Finding a crystal of the right electronic permittivity among crystals that contain tellurium

Among 12 crystals that contain tellurium, we look for one whose electronic permittivity is 7.4, allowing 0.2. Each candidate's electronic permittivity is calculated in turn using r2SCAN+D4 in the unnamed plane-wave code.

From earlier calculations, the band gap of each candidate is already known, and the values are listed below.

```
candidate           band gap (eV)
TeH3C4 (P2_1/c)             2.137
AlGaTe5 (I-4)               1.485
MgCdTe2 (Pmc2_1)            2.107
Al2TeS2 (I4_1md)            3.113
Cs6TeSF2 (Fm-3m)            2.640
AlGaTeS2 (Cc)               2.406
Al4TeSe2S (P3m1)            1.074
MgZnAlCuTe4 (I-4)           1.917
AlAgSiTe4 (I-4)             1.439
Zn2AlCuTe4 (I-42m)          1.708
Mg2TeSe (P4/mmm)            1.323
ZnCdTe2 (Pmc2_1)            1.449
```

Within crystals that contain tellurium, those with a larger band gap have in earlier results mostly shown a lower electronic permittivity, so the band gap serves as a guide when choosing among the candidates.

Beginning with AlAgSiTe4, we find an electronic permittivity of 8.6.

The value is too high. A larger band gap should help, so we take Zn2AlCuTe4, whose band gap is 1.708 eV, and obtain 8.2.

Taking the last two results as points on a straight line places the target at a band gap near 2.246 eV. With 2.137 eV, TeH3C4 is the nearest remaining candidate. It gives 3.9.

A straight line through the last two results puts the target at a band gap of about 1.788 eV. Of the candidates left, MgZnAlCuTe4 comes nearest with 1.917 eV, and it gives 7.3.

This is the crystal we were looking for, so the search ends here after four runs.